Here the goal is a density of 6.366 g/cm³, to within 0.100 g/cm³, among 11 crystals with the zinc-blende structure. I did the calculations one by one with LDA in ABINIT. Here are the candidates with their known mean atomic mass:

```
candidate  mean atomic mass (u)
AgSe                       93.4
AlSb                       74.4
SiC                        20.0
GaN                        41.9
AgS                        70.0
AlN                        20.5
BP                         20.9
ZnO                        40.7
GaP                        50.3
ZnSe                       72.2
AgTe                      117.7
```

In earlier results for crystals with the zinc-blende structure, the ones with a higher mean atomic mass mostly had a higher density, which is what I used here.

1. I started with ZnO, which gives 5.987 g/cm³.
2. To bring the value up, GaP is chosen for its higher mean atomic mass (50.3 u). Result: 4.277 g/cm³.
3. That result for GaP goes against the trend, so the mean atomic mass alone doesn't decide it. I continued from this point. To bring the value up, AgSe is chosen for its higher mean atomic mass (93.4 u). Result: 6.449 g/cm³.

This crystal is the one I was searching for.